Searching sheets that contain sulfur for a target electron affinity

We look among 9 sheets that contain sulfur for an electron affinity of 4.607 eV, within 0.070 eV. The electron affinity is computed for a single candidate at a time, using PBE+D3 in CP2K. These calculations start from structures that were already relaxed with PBE+D3(BJ). Earlier calculations give the band gap of each candidate. The table lists them.

| candidate | form | band gap (eV) |
|---|---|---|
| SnSeS | 3 layers | 0.798 |
| GaS | turned 180°, S over a hollow | 2.048 |
| CaBiS2F | single layer | 0.722 |
| GaInS2 | 4 layers | 1.216 |
| SiS2 | 3 layers | 3.106 |
| SnS2 | single layer | 1.554 |
| In2S3 | single layer | 1.084 |
| Ga2SeS | single layer | 2.189 |
| As2S3 | 2 layers | 1.732 |

The choice follows a trend seen in earlier results for sheets that contain sulfur. In these crystals, the electron affinity mostly falls as the band gap rises. A larger band gap usually means a smaller electron affinity.

The first candidate is As2S3. Its electron affinity comes out at 3.726 eV. That is too low. So the next crystal should have a smaller band gap. We pick SnSeS, with 0.798 eV. It gives 5.331 eV. A straight line through the last two results puts the target at a band gap of about 1.219 eV. Of the crystals left, GaInS2 comes closest, at 1.216 eV. It gives 4.588 eV. This is the crystal the search was looking for.